We ask what biaxial strain in the (001) plane brings the mean nearest-neighbour distance of Ba2TiTaO6 (P4/mmm) to 2.199 Å, allowing a deviation of 0.001 Å. The answer is sought through calculations with PBE in VASP. At our disposal are runs at the settings -1, 0, +1 and +2 % and at no others, and it is within this set that the answer has to be found.

The search opens with a run at 0 %, which gives 2.191 Å. It is known that stretching a crystal usually moves its atoms apart. With the current value too low, this fixes the side on which the search must continue, and the run with +1 % returned 2.199 Å. The value is within the tolerance, so the search stops at this point.